## Matching a target maximum atomic spin moment within a set of crystals that contain antimony

Which of 11 crystals that contain antimony has a maximum atomic spin moment of 3.213 μB, within 0.070 μB? Candidates were calculated one after another with r2SCAN in GPAW. Structural relaxation had been carried out beforehand with PBEsol.

Earlier calculations provide the density of states near the Fermi level for every candidate, as given below.

| candidate | DOS within 0.2 eV of the Fermi level (states/eV per atom) |
|---|---|
| Mn2FeSb (F-43m) | 0.929 |
| Cr2SbTe (P-6m2) | 0.340 |
| MnCoSb (half-Heusler) | 0.560 |
| MnNiSb (half-Heusler) | 0.246 |
| MnNi2Sb (Heusler) | 0.482 |
| HfCrSb2 (P-3m1) | 0.571 |
| Fe2SbTe (P-6m2) | 0.889 |
| MnIrSb (half-Heusler) | 0.488 |
| Fe3Sb (Cu3Au type) | 0.494 |
| VMnSbAs (P3m1) | 0.551 |
| V2SbTe (P-6m2) | 0.565 |

Among crystals that contain antimony, a higher density of states near the Fermi level has mostly gone with a smaller maximum atomic spin moment in earlier results. The search was guided by this relation. Starting with HfCrSb2, we obtain a maximum atomic spin moment of 2.975 μB. Being too low, the value calls for a lower density of states near the Fermi level. For MnIrSb, with 0.488 states/eV per atom, the result is 3.605 μB. Assuming a linear relation between the last two points, the target corresponds to a density of states near the Fermi level of roughly 0.540 states/eV per atom. Among the candidates left, VMnSbAs is closest at 0.551 states/eV per atom, and it yields 3.182 μB. This crystal is therefore the one sought, and the search ended after three runs.